# Picking one of the crystals of four elements to match a mean nearest-neighbour distance

Among 10 crystals of four elements, I searched for a mean nearest-neighbour distance of 2.4903 Å within 0.0400 Å, running PBE in VASP for one candidate at a time. The mean atomic mass of each candidate is already known:

```
candidate     structure  mean atomic mass (u)
Cs2InAgI6         Fm-3m                 125.0
Sc4Al2CuIr         R-3m                  61.2
K2Li2GeSe4         Fddd                  53.4
Ba2Zr2Te3Se3      P-6m2                 107.7
MgZn2GeO4          P3m1                  36.5
In2CuPS2          I-4m2                  64.7
CaAl4PbS8          P422                  43.7
TiSiSn2O8          C2/m                  36.8
SrAl2SnO6        P4/mmm                  35.6
MgTaNbO6         P4_2nm                  43.8
```

The choice is guided by earlier results for crystals of four elements, where a higher mean atomic mass mostly came with a larger mean nearest-neighbour distance.

Starting with Cs2InAgI6, the mean nearest-neighbour distance comes out as 3.2424 Å.

That is above target. Next is In2CuPS2, with a lower mean atomic mass of 64.7 u. Result: 2.4480 Å.

That is below target. Next is Ba2Zr2Te3Se3, with a higher mean atomic mass of 107.7 u. Result: 2.9778 Å.

Result after three runs: no hit. Based on the values so far and the search rule, the crystal being sought should have a mean atomic mass between 64.7 u and 107.7 u, but none of the untried candidates falls in that range. Closest was In2CuPS2 at 2.4480 Å.